# Candidates among crystals that contain nitrogen with a prescribed minimum direct gap

Which of 9 crystals that contain nitrogen has a minimum direct gap of 1.3 eV, within 0.2 eV? The minimum direct gap is calculated for one candidate at a time, with mBJ in VASP. Prior to these calculations, all structures were relaxed with PBEsol.

For all candidates, the mean atomic mass is known beforehand. The values are listed below.

| candidate | structure | mean atomic mass (u) |
|---|---|---|
| ZnGeN2 | P3m1 | 42 |
| Ge2SiN4 | R3m | 33 |
| YGaIn2N4 | I-4 | 56 |
| SrCN2 | R-3m | 32 |
| Sr3SbN | Pm-3m | 80 |
| SiGeSnN4 | Cm | 39 |
| GaIn5N6 | Cm | 61 |
| Sc2Al3GaN6 | Cm | 27 |
| GaNO4 | I-4 | 25 |

In the earlier results for crystals that contain nitrogen, the minimum direct gap was mostly smaller for crystals whose mean atomic mass is higher. This trend guided the order in which candidates were examined.

1. First, Ge2SiN4 is calculated, giving a minimum direct gap of 3.3 eV.
2. The last value lies above the target. Moving to a higher mean atomic mass, ZnGeN2 (42 u) is calculated, and 0.2 eV is obtained.
3. The straight line through the two latest results indicates a mean atomic mass of about 39 u. Among those left, SiGeSnN4, at 39 u, is nearest. It yields 2.3 eV.

The search is concluded without a match. From the results obtained and the rule used to guide the search, the wanted crystal is expected to have a mean atomic mass between 39 u and 42 u, but none of the untried candidates falls within this interval. The closest value found was that of SiGeSnN4, 2.3 eV.